Calculations with PBE, done in GPAW, are used to find the share of Ga replaced by Al at which the lattice parameter a of GaAs (zinc blende) comes to 5.764 Å, within a tolerance of 0.002 Å. For reference, the available settings are 0, 25, 50, 75 and 100 %, and no others.

Starting at 100 %, the calculation gives 5.736 Å. Since the first run already used the outermost setting and fell short, only one side of the range is left to try. With 75 %, the value comes out at 5.743 Å. A linear estimate from the last two runs puts the target near 0 %. The closest setting that can be used is 0 %, and it gives 5.767 Å. With the target bracketed by 0 % and 75 %, the next setting is 50 %. It yields 5.751 Å. Between 0 % and 50 % the value passes the target, so 25 % is tried next and gives 5.759 Å. The search ends without a match. The target of 5.764 Å lies between the results for 0 % and 25 %, two neighbouring settings, but neither is within the tolerance. The closest is 0 %, with 5.767 Å. A straight line between the two results reaches the target at about 9 %.